We search 9 crystals of space group Fmmm for a transverse speed of sound of 2.946 km/s within 0.030 km/s, calculating each candidate separately with PET-OMat-S in UPET.

Each candidate already has a volume per atom from earlier calculations. The table collects these values.

| candidate | volume per atom (Å³) |
|---|---|
| K2PtF4 | 18.80 |
| Mn7FeNi8 | 12.27 |
| CoNiB | 8.65 |
| Co7Ir | 11.41 |
| ReMo2 | 15.55 |
| MnCo2 | 11.27 |
| Co7Pd | 11.50 |
| MnFe4Co6Ni5 | 11.10 |
| Co7Rh | 11.38 |

Among crystals of space group Fmmm, a larger volume per atom mostly goes with a lower transverse speed of sound, according to earlier results. The search uses this to pick candidates.

We start with ReMo2, whose transverse speed of sound comes out as 2.839 km/s. That is too low, so the next candidate has a smaller volume per atom: Mn7FeNi8, at 12.27 Å³. It gives 2.350 km/s. The result for Mn7FeNi8 moves away from the target, against the rule of thumb, so the volume per atom is not all that counts. Since the value is too low, we move to a smaller volume per atom and calculate CoNiB (8.65 Å³), which yields 3.668 km/s. The last two results, joined by a straight line, point to a volume per atom of about 10.63 Å³. Of the candidates left, MnFe4Co6Ni5 lies closest with 11.10 Å³. It gives 2.941 km/s. With 2.941 km/s, MnFe4Co6Ni5 meets the target of 2.946 km/s. The search takes four runs.